Target: Debye temperature of 475 K, within 8 K, among 12 crystals of space group P4/mmm that contain oxygen. Method CHGNet 0.3.0, program the chgnet package, one candidate per run. Candidates and their mean atomic masses, known in advance:

```
candidate   mean atomic mass (u)
Ba2BiSbO6                   70.1
VPbNO2                      60.8
CdCoO2                      50.8
SrTiAl2O6                   28.5
Sr3HfSn2O9                  54.9
La2ScFeO6                   47.5
Sr2ZrMnO6                   41.7
Sr2HfMnO6                   50.5
Sr2TiMnO6                   37.4
Sr2MnSnO6                   44.5
BaSrHf2O6                   67.8
LaPrV2O6                    47.8
```

For crystals of space group P4/mmm that contain oxygen, a higher mean atomic mass has mostly been found together with a lower Debye temperature in earlier results. The next candidate was selected on this basis. The first candidate is VPbNO2. Its Debye temperature comes out as 422 K. Too low. Next is CdCoO2, whose mean atomic mass is lower (50.8 u). Result: 339 K. CdCoO2 does not follow the rule of thumb: its result moved away from the target. Factors besides the mean atomic mass matter. Search continued. Since the result is too low, Sr2TiMnO6 follows, its mean atomic mass being lower at 37.4 u. It gives 543 K. By the linear estimate, the mean atomic mass should be about 41.9 u. Nearest among the remaining crystals: Sr2ZrMnO6, 41.7 u, giving 494 K. A straight line through the last two results puts the target at a mean atomic mass of about 43.4 u. Of those left, Sr2MnSnO6 comes nearest (44.5 u) and gives 470 K. The crystal sought is therefore this one. No further candidates were examined.